# Finding the biaxial strain in the (0001) plane that gives TaVN2 (P3m1) a set mean nearest-neighbour distance

At which biaxial strain in the (0001) plane does TaVN2 (P3m1) reach a mean nearest-neighbour distance of 1.906 Å, within 0.001 Å? PBE calculations in VASP 6.6.1 answer this. The search is restricted to the settings -3, -2, -1 and 0 %.

The run at 0 % comes out at 1.910 Å. The value is too high. Since stretching a crystal usually moves its atoms apart, the next setting is -2 %, which gives 1.903 Å.

Drawing a straight line through the last two results gives roughly -1.1 %. The closest setting, -1 %, yields 1.906 Å. This lies within the tolerance. Done after three runs.